### The density of crystals that contain cobalt and a search for a target value

We search 8 crystals that contain cobalt for one with a density of 6.93 g/cm³. A deviation of up to 0.20 g/cm³ is accepted. Each candidate is calculated in turn with SevenNet-l3i5 in SevenNet.

The mean atomic mass of all candidates is already available. It is listed below.

| candidate | structure | mean atomic mass (u) |
|---|---|---|
| CoRu | P-3m1 | 80 |
| CoB | Pnma | 35 |
| CoNiPt2Si4 | Pm | 78 |
| CoNi4Si10 | I4/m | 38 |
| CoNi4Si10 | I4/mmm | 38 |
| CoNi6Pd | P4/mmm | 65 |
| V4Co2Ni2SiGe3 | Fmm2 | 57 |
| Fe2CoNi3B6 | Amm2 | 34 |

Earlier results for crystals that contain cobalt help here. In them, mean atomic mass and density mostly increase together. The choice of candidate follows from this. The search begins with CoNi6Pd, which gives 9.40 g/cm³. This is above the target. A lower mean atomic mass should help. CoNi4Si10 (I4/m) has a mean atomic mass of 38 u, and its result is 4.82 g/cm³. The value is too low. We therefore choose a crystal with a higher mean atomic mass. That crystal is V4Co2Ni2SiGe3, with 57 u. It gives 6.74 g/cm³. This value is close enough to 6.93 g/cm³. The search is complete after three runs.